Our task is to find, among 15 crystals that contain niobium, a crystal whose density equals 4.4 g/cm³ within 0.2 g/cm³. Calculations with SevenNet-0 in SevenNet are carried out for one candidate at a time. We have at our disposal the mean atomic mass of each candidate, listed in the table below.

```
candidate      structure  mean atomic mass (u)
Nb6CoRh            P-4m2                  89.9
NbAlRu2           P4/mmm                  80.5
HfTa2Nb2N5          I4mm                  79.6
Sc2TaNbO8             C2                  41.0
SrNbO3              R-3c                  45.7
TiNbPb2O6         P4/mmm                  65.1
Ta3NbCr2N6            P3                  68.6
HfNbN2             P-6m2                  74.9
NbFe2           P6_3/mmc                  68.2
TiNb2Co8W           P3m1                  74.1
Nb2O5               Pmmn                  38.0
Li2TaNb3In2N8       C222                  51.0
Zr2HfNbO8          P-4m2                  48.5
ZrTa2Nb2MoN6         P-6                  68.2
Ta2Nb4C3            C2/m                  85.5
```

Earlier results for crystals that contain niobium show that those with a higher mean atomic mass mostly have a higher density as well. This guides the choice of the next candidate.

1. For HfTa2Nb2N5, the first candidate, the density is found to be 11.9 g/cm³.
2. This is too high, so a crystal with a lower mean atomic mass is taken next: Sc2TaNbO8, with a mean atomic mass of 41.0 u. It gives 6.0 g/cm³.
3. Since the value is too high, the next candidate should have a lower mean atomic mass. We choose Nb2O5 (38.0 u), which gives 4.3 g/cm³.

This crystal is therefore the one sought, and the search ends here.